The aim is a mean nearest-neighbour distance of 2.3731 Å for VW2MoS8 (Pmm2), within 0.0009 Å, and the setting to vary is the biaxial strain in the (010) plane. Each run is a PBE+D3(BJ) calculation in GPAW. The runs I have available cover -3, -2, -1 and 0 % and nothing in between.

My first calculation is at 0 %. It gives 2.3800 Å. The value so far is too high. Since stretching a crystal usually moves its atoms apart, I move to -1 %, which gives 2.3736 Å. That meets the target 2.3731 Å within the tolerance, and I stop.